# A crystal with a set density among crystals that contain germanium

Goal: among 9 crystals that contain germanium, one with a density of 5.4 g/cm³, within 0.3 g/cm³. Candidates run one by one with MACE-MPA-0 in MACE 0.3.16.

Mean atomic mass is known for all candidates and listed here:

```
candidate            mean atomic mass (u)
ZrGeO4 (P2_1/m)                     37.98
LaMn2Ge2C (P4/mmm)                  67.68
Pt5Ru2Si2Ge2 (P3m1)                125.36
CoPt3Ge4 (Pm)                      116.84
Ge4Sn (C2/m)                        81.85
TiVSi2Ge2 (F222)                    50.04
Si2Ge2SnC (Imm2)                    55.36
TiGe3N4O2 (P1)                      35.38
ZrHfGe2O6 (P4/mmm)                  51.10
```

Earlier results for crystals that contain germanium show that those with a higher mean atomic mass mostly have a higher density. This guides the choice.

Start with TiGe3N4O2. Its density is 4.0 g/cm³.

The value lies below the target, and a candidate with a higher mean atomic mass is taken: TiVSi2Ge2 (50.04 u), which gives 5.8 g/cm³.

To bring the result down, ZrGeO4 was tried, having a lower mean atomic mass of 37.98 u. It gives 5.3 g/cm³.

This is the crystal sought, found after three runs.